### Selection among crystals of space group P1 by band gap

The task is to find, among 13 crystals of space group P1, one with a band gap of 0.544 eV ± 0.100 eV. The candidates are calculated one after another with PBE in CP2K. Before these calculations, the structures had been relaxed with a different method, r2SCAN. The search is guided by the mean atomic mass, which is known for all candidates:

\begin{tabular}{lr}
\hline
candidate & mean atomic mass (u) \\
\hline
Zr3HfS8 & 59.1 \\
Zr3HfSe8 & 90.3 \\
SiGeSn2O8 & 38.8 \\
Ta5NbO15 & 58.9 \\
La9Pd4Pt2 & 137.7 \\
TaNbO5 & 50.6 \\
Zr3HfO8 & 48.3 \\
La9Pd5Pt & 131.8 \\
La3Y3TaNbO14 & 53.7 \\
Zn2CdSe2S & 72.2 \\
TaNb5O15 & 42.2 \\
TaNbS5 & 62.0 \\
La9Pd2Pt4 & 149.6 \\
\hline
\end{tabular}

For crystals of space group P1, earlier results suggest that a higher mean atomic mass usually comes with a smaller band gap, so the choice follows that trend.

We start with Ta5NbO15, which gives 2.893 eV. The value is too high. Moving to a higher mean atomic mass, we calculate La9Pd5Pt, whose mean atomic mass is 131.8 u, and obtain 0.000 eV. The value is too low. Moving to a lower mean atomic mass, we calculate Zr3HfSe8, whose mean atomic mass is 90.3 u, and obtain 0.396 eV. The last two points, taken on a straight line, give about 74.8 u as the mean atomic mass for the target. The nearest remaining crystal is Zn2CdSe2S, at 72.2 u, and it yields 1.136 eV. In all, four runs were made, with 0.544 eV as the aim. The results and the guiding rule narrow the mean atomic mass of the wanted crystal to the range from 72.2 u to 90.3 u. No candidate still untried lies in this range, so the search closes without a match. The best result was Zr3HfSe8's, at 0.396 eV.